The aim is a maximum zone-centre vibration frequency of 394.65 cm⁻¹ (tolerance 4.00 cm⁻¹) for AlSb (zinc blende), to be reached by adjusting the share of Sb replaced by P. All runs are carried out with UPET at the PET-OMAD-S level. The available settings are restricted to 0, 25, 50, 75 and 100 %.

At 25 %, a value of 361.45 cm⁻¹ is obtained.

As the result is too low and a single run does not indicate the direction, a second calculation is performed at 50 %, yielding 385.07 cm⁻¹.

The last step went in the right direction but not far enough, so 75 % is tried next. It gives 402.66 cm⁻¹.

Although the target of 394.65 cm⁻¹ lies between the results for the adjacent settings 50 % and 75 %, both results are outside the tolerance, and the search is closed without a match. The closest value, 402.66 cm⁻¹, is obtained at 75 %. Interpolating linearly between the two results gives about 64 % for the target.

In the table below, each run is given in the order in which it was performed.

```
share replaced (%),max. vibration at Γ (cm⁻¹)
25,361.45
50,385.07
75,402.66
```